To find the pressure that brings the minimum optical phonon frequency of HfAu2 (I4/mmm) to 105.27 cm⁻¹ (within 0.70 cm⁻¹), I ran a series of PBEsol calculations with GPAW. The settings available are 0, 2, 4 and 8 GPa. No other values can be run.

A first calculation at 0 GPa comes out at 101.53 cm⁻¹. Since the opening run sat at an extreme of the available settings and fell short, there is only one direction left to go. The next choice is therefore 4 GPa, which gives 108.53 cm⁻¹. The linear estimate through the last two runs is about 2.1 GPa. Running the nearest setting, 2 GPa, gives 105.22 cm⁻¹. That is within the tolerance, so the search stops here.